The ionisation energy of SiC (zinc blende) was calculated with GPAW at the PBE+D3(BJ) level for several values of the thickness of a hydrogen-capped film with (110) faces, until a value of 5.078 eV was reached within 0.006 eV. The structures used here were obtained from a preceding relaxation with PBE. No runs are possible at settings other than 4.6, 7.7, 10.8 and 13.9 Å.

The first calculation, performed at 13.9 Å, yielded 5.062 eV. The first run was performed at an end of the range of settings and fell short of the target. The remaining candidates therefore lay on one side only, and the calculation was repeated with 7.7 Å, giving 5.113 eV. Since the target is bracketed by the runs at 7.7 Å and 13.9 Å, a run at 10.8 Å, between the two, was performed, yielding 5.077 eV. The deviation from the target of 5.078 eV is smaller than the tolerance, and the search was stopped at this point.

All runs described above are listed in the following table in the order in which they were performed.

\begin{tabular}{lr}
\hline
thickness (Å) & ionisation energy (eV) \\
\hline
13.9 & 5.062 \\
7.7 & 5.113 \\
10.8 & 5.077 \\
\hline
\end{tabular}